Screening crystals that contain indium for a target bulk modulus

This search covers 12 crystals that contain indium. The aim is a bulk modulus of 126 GPa, within 5 GPa, calculated with PBE in VASP 6.6.1, one crystal after another.

Earlier calculations give the formation energy for each candidate, listed in the table below.

| candidate | formation energy (eV/atom) |
|---|---|
| AlIn3SbAs2P (Pm) | -0.239 |
| GaIn3Sb3P (Pmm2) | -0.105 |
| In4As2PN (Pm) | -0.049 |
| Al4InAs2P3 (R3m) | -0.483 |
| Al2In3BN6 (P31m) | -0.294 |
| Ga2InP3 (P6_3mc) | -0.319 |
| ScAl2InN4 (R-3m) | -0.903 |
| YScInN3 (P3m1) | -1.076 |
| Na2LiInP2 (P-4m2) | -0.484 |
| ScAlIn2N4 (P-42m) | -0.654 |
| Na2InTl (F-43m) | -0.130 |
| Al3InSb4 (Pmm2) | -0.151 |

Earlier results for crystals that contain indium show that those with a higher formation energy mostly have a lower bulk modulus. This guides the choice of candidates.

The calculation for Na2InTl, our first pick, gives 20 GPa. Since the value is too low, we try ScAl2InN4, which has a lower formation energy (-0.903 eV/atom). Result: 209 GPa. Linear estimate: a formation energy of about -0.564 eV/atom. Nearest remaining candidate: Na2LiInP2 (-0.484 eV/atom). Result: 38 GPa. The linear estimate from the last two results points to a formation energy near -0.700 eV/atom. The closest remaining candidate is ScAlIn2N4, at -0.654 eV/atom. Result: 141 GPa. The search stops here after four runs. The results so far and the search rule put the wanted formation energy between -0.654 eV/atom and -0.484 eV/atom, but none of the untried candidates falls in that range. The closest result is 141 GPa for ScAlIn2N4.